The aim is to find, among 10 crystals of space group I4/mmm, a crystal with a minimum direct gap of 2.47 eV, allowing 0.20 eV. Calculations with HSE06 in VASP are done for one candidate after another.

Earlier calculations give the formation energy of each candidate, as listed in the following table.

| candidate | formation energy (eV/atom) |
|---|---|
| ZrPb2O4 | -2.0306 |
| MgGe2SeS2 | -0.5467 |
| MgSn2SeS2 | -0.6914 |
| Ba2HfSe2S2 | -2.1114 |
| HfPb2Se4 | -0.7550 |
| Sr2SnO4 | -2.4684 |
| Ba2HfSe4 | -1.9719 |
| MgPb2SeS2 | -0.8184 |
| Ca2HfSe4 | -1.6265 |
| Ba2ZrO4 | -3.2547 |

Among crystals of space group I4/mmm, a higher formation energy has mostly gone together with a smaller minimum direct gap in earlier results, and the search makes use of this.

1. Starting with Ca2HfSe4, we obtain a minimum direct gap of 1.01 eV.
2. That falls short of the target, which points to a lower formation energy. The next candidate is Sr2SnO4 (-2.4684 eV/atom), and it yields 4.91 eV.
3. A linear estimate from the last two results suggests a formation energy near -1.9417 eV/atom. The closest remaining candidate is Ba2HfSe4, with -1.9719 eV/atom, which yields 1.36 eV.
4. From a linear estimate based on the last two results, the target should lie at a formation energy near -2.1271 eV/atom. The nearest remaining candidate, Ba2HfSe2S2 at -2.1114 eV/atom, gives 1.42 eV.

After four runs, the search closes without finding the crystal it was looking for. Judging from the results and the guiding rule, that crystal should have a formation energy somewhere between -2.4684 eV/atom and -2.1114 eV/atom, yet no remaining candidate lies in this interval. The nearest value obtained was 1.42 eV, for Ba2HfSe2S2.